This entry records the search for the share of As replaced by N at which the lattice parameter a of AlGa2In3As6 (P3m1) reaches 3.8303 Å, within 0.0500 Å. Each run is a PBEsol calculation performed in the unnamed code. Calculations are available only at the following settings: 0, 25, 50, 83.3 and 100 %.

The search begins at 83.3 %, where the result is 3.4486 Å. This is below the target. Since a single run does not show which direction to take, a second run is made at 25 %. It gives 3.9531 Å.

Linear estimation from the two latest results suggests a setting of about 39 %. The nearest one available, 50 %, returns 3.7205 Å. The target of 3.8303 Å is not reached within the tolerance at any available setting. It falls between the values obtained at 25 % and 50 %, which are neighbours in the list of settings. The setting 50 % gives the nearest value, 3.7205 Å, and linear interpolation suggests about 38 % for the target.

The table that follows gathers all of the runs described above, in their original order.

```
share replaced (%)   a (Å)
83.3                3.4486
25                  3.9531
50                  3.7205
```